Calculations with SevenNet-l3i5 in SevenNet 0.13.0 are used to find out at which share of Al replaced by Ga the maximum zone-centre vibration frequency of Al4PN3 (Pm) equals 647.60 cm⁻¹, within 2.00 cm⁻¹. Only the following settings are available for runs: 0, 25, 50 and 75 %.

The first run, at 50 %, gives 667.06 cm⁻¹.

Too high, but a single point says nothing about the slope. We therefore run at 75 %, which gives 648.32 cm⁻¹.

This result is close enough to the target of 647.60 cm⁻¹, and we stop here after two runs.